14 films that contain tantalum are candidates. Target density of states near the Fermi level: 1.76 states/eV per atom, within 0.03 states/eV per atom. Each is calculated in turn with PBEsol in GPAW 26.7.0. The table gives the mean nearest-neighbour distance of each candidate, taken from earlier calculations.

| candidate | crystal structure | film | mean nearest-neighbour distance (Å) |
|---|---|---|---|
| TaB(001) | Cmcm | 7.9 Å | 2.07 |
| Ta2NbV2C5(001) | Immm | 7.7 Å | 2.12 |
| TaNbN2(100) | Imm2 | 7.3 Å | 2.13 |
| TaC(001) | rock salt | 11.1 Å | 2.17 |
| TiTa(0001) | – | 9 Å, Ta at the surface | 2.86 |
| TaNb2C3(010) | Immm | 4.4 Å | 2.13 |
| TaW2Mo4(0001) | – | 13 Å, Ta at the surface | 2.63 |
| TaAl(110) | P4/mmm | 11.9 Å | 2.78 |
| HfTi2Ta2Si2Ge2(001) | – | 13 Å, Ti at the surface | 2.63 |
| TaMo(010) | Cmmm | 9.2 Å | 2.71 |
| TaNbSi4(0001) | – | 9 Å, Ta at the surface | 2.58 |
| Ta5NbC6(100) | C2/m | 14.2 Å | 2.18 |
| Ta2Nb3WC6(100) | C2/m | 4.7 Å | 2.15 |
| Ta2NbC3(10-10) | P-3m1 | 10.9 Å | 2.11 |

Earlier results for films that contain tantalum show that those with a larger mean nearest-neighbour distance mostly have a higher density of states near the Fermi level. This guides the choice. Run 1 is TaW2Mo4(0001), with density of states near the Fermi level at 0.79 states/eV per atom. The result is too low, so TiTa(0001) follows, its mean nearest-neighbour distance larger at 2.86 Å. Result 1.75 states/eV per atom. This crystal lies within tolerance of the target, and the search is complete.